Finding a given transverse speed of sound among crystals that contain cadmium

The transverse speed of sound of 12 crystals that contain cadmium is calculated one by one with PET-OMAD-S+D3(BJ) (UPET) until one reaches 1.635 km/s within 0.020 km/s.

Known values of volume per atom from previous calculations, per candidate:

```
candidate      structure  volume per atom (Å³)
Cd6SeS5               Cm                  24.5
CdS          zinc blende                  24.0
InCd2AgSe4         I-42m                  26.8
ZnCd3Se4              Cm                  25.8
ZnCd3Se4              Pc                  25.7
CdZnS2              P3m1                  21.3
Cd3Te2S             P3m1                  29.8
ZnCd2Se3            Imm2                  25.2
MgZn2CdSe4            Pm                  23.9
InCd2CuSe4         I-42m                  25.2
Mg2Cd2Te3Se         Fmm2                  30.8
MgCdHgS3            P3m1                  23.5
```

For crystals that contain cadmium, earlier results give a trend: where the volume per atom is larger, the transverse speed of sound is mostly lower. The choice of candidates follows this. Began with CdZnS2, which gives 2.175 km/s. Above target. The next candidate, Cd3Te2S, has a larger volume per atom of 29.8 Å³ and returns 1.559 km/s. This is too low, so the next candidate has a smaller volume per atom: InCd2AgSe4, with 26.8 Å³. It gives 1.512 km/s. InCd2AgSe4 moved the result away from the target, against the rule of thumb. Volume per atom does not decide alone. Search continues. To bring the result up, ZnCd2Se3 is calculated next, with a smaller volume per atom of 25.2 Å³. It gives 1.753 km/s. From the last two results, linearly, target at volume per atom ≈ 26.0 Å³. ZnCd3Se4 (Cm) comes closest with 25.8 Å³ and gives 1.641 km/s. That meets the target of 1.635 km/s, so this crystal is the one looked for. Stopped after five runs.